Searching among crystals that contain aluminium for a chosen formation energy

Among 14 crystals that contain aluminium, the aim is one with a formation energy of -0.2689 eV/atom, give or take 0.0400 eV/atom. The formation energy is calculated with PBE in VASP for one candidate after another. Previous calculations supply the volume per atom for all of the candidates, collected here.

| candidate | volume per atom (Å³) |
|---|---|
| TaAl6Cu2Mo2 (Cm) | 15.0 |
| TiAlIrRu (P4mm) | 14.2 |
| AlGa2SbAs2 (P3m1) | 25.8 |
| Al4In4Bi3As5 (Imm2) | 29.9 |
| Ti3Al2CoC (Fd-3m) | 13.3 |
| CaMnAl3Pt6 (P6_3/mmc) | 16.4 |
| Sc2AlGa2N5 (I4mm) | 10.3 |
| K2ZrAlBO6 (R3m) | 14.6 |
| GaAlAs2 (C222) | 23.7 |
| TaAlCoRu (P4mm) | 14.1 |
| AlInBiSb (R3m) | 34.9 |
| AlTl4AgH8 (Cmmm) | 18.4 |
| TaCrAlC (P6_3mc) | 12.9 |
| AlCu7Ag8 (P3m1) | 15.3 |

A useful pattern holds for crystals that contain aluminium in earlier results: a larger volume per atom mostly comes with a higher formation energy. A calculation for Al4In4Bi3As5 opens the search and yields -0.1499 eV/atom. Since the value is above the target, AlGa2SbAs2 follows, its volume per atom of 25.8 Å³ being smaller. It returns -0.2877 eV/atom. That matches the target of -0.2689 eV/atom, so this crystal is the one sought.